## Finding the share of F replaced by H at which CaF2 (fluorite) reaches a set extinction coefficient at 193 nm

Search over share of F replaced by H for CaF2 (fluorite). Target extinction coefficient at 193 nm: 0.0 within 0.1. Each run is a PBEsol calculation in VASP. The available settings are 0, 37.5, 50, 87.5 and 100 %. No others can be run.

Starting point: 100 %. Result: 0.9.

Run one was at an extreme setting. The value was above the target. Only one direction is left to search. 50 % was tried next. Result: 0.5.

The value moved toward the target but did not reach it. 37.5 %, further on, gives 0.4.

Not far enough yet. Going on to 0 % gives 0.0.

This lies within the tolerance. The search ends.

The runs described so far are collected in the table below, first to last.

\begin{tabular}{lr}
\hline
share replaced (\%) & extinction coefficient at 193 nm \\
\hline
100 & 0.9 \\
50 & 0.5 \\
37.5 & 0.4 \\
0 & 0.0 \\
\hline
\end{tabular}